**Finding the biaxial strain in the (010) plane that gives MgGeO3 (Cmcm) the volume per atom we want**

Suppose we want the volume per atom of MgGeO3 (Cmcm) to be 9.18 Å³, give or take 0.03 Å³. What biaxial strain in the (010) plane is needed? Calculations with r2SCAN, using the unnamed code, will tell us. Runs are possible at -2, -1, 0, +1 and +2 %, and at no other settings in between or beyond these.

The first run, at +2 %, gives 9.38 Å³.

With the value currently too high, we can use the fact that stretching a crystal usually gives it more volume. This points us to 0 %, which gives 9.10 Å³.

Fitting a straight line to the last two runs puts the target at about +0.6 %. Running at the nearest available setting, +1 %, we obtain 9.24 Å³.

The settings 0 % and +1 % are neighbours, and the target of 9.18 Å³ lies between their results, but neither result is within the tolerance. The closest is +1 %, with 9.24 Å³. A straight line between the two results would reach the target at about +0.6 %.